Setting strain along [100] under uniaxial stress so that FeNi (P4/mmm) has the wanted transverse strain

Question: at which strain along [100] under uniaxial stress does the transverse strain of FeNi (P4/mmm) reach 0.246 %, within 0.080 %? Answered with r2SCAN calculations in the unnamed code. Calculations can be done at -3, -1.5, +1.5 and +3 % only.

Initial setting +3 % gives -0.969 %. The last result is too low, and a crystal that is stretched in one direction usually shrinks across it. The next run therefore uses -1.5 % and gives 0.272 %. That lies close enough to the target of 0.246 %, and the search stops here after two runs. By interpolation, 0.246 % exactly would fall at about -1.41 %.